# Screening crystals that contain sulfur by maximum zone-centre phonon frequency without LO shift

Among 9 crystals that contain sulfur, which one has a maximum zone-centre phonon frequency without LO shift of 351.43 cm⁻¹, to within 10.00 cm⁻¹? Each candidate is calculated in turn with PET-MAD-S 1.6, using UPET. For every candidate, the mean atomic mass is already known and is given in the following table.

```
candidate   structure  mean atomic mass (u)
Pb2SeS           C2/m                 131.4
CaGeCS           Pmm2                  39.2
CsLiMoS4        F-43m                  52.0
CuInS2           P3m1                  60.6
LaAgSO         P4/nmm                  73.7
Hg2SeS         P6_3mc                 128.1
Sn2Pb2SeS3        R3m                 103.4
MgBe4Se4S        Imm2                  40.8
ScBi2S4I       P4/mmm                  89.8
```

In earlier results for crystals that contain sulfur, crystals with a higher mean atomic mass have usually had a lower maximum zone-centre phonon frequency without LO shift. The search makes use of this trend.

First, CaGeCS is calculated, giving a maximum zone-centre phonon frequency without LO shift of 626.59 cm⁻¹. Too high. A higher mean atomic mass should help, so Sn2Pb2SeS3 is next, with a mean atomic mass of 103.4 u. It gives 240.72 cm⁻¹. From a straight line through the two most recent results, we need a mean atomic mass of about 85.0 u. ScBi2S4I, with 89.8 u, is the closest of the remaining candidates and gives 280.36 cm⁻¹. A straight line through the last two results puts the target at a mean atomic mass of about 65.4 u. Of the remaining candidates, CuInS2 comes nearest (60.6 u), and it gives 345.02 cm⁻¹. That matches the target of 351.43 cm⁻¹ within the tolerance, and the search is complete after four runs.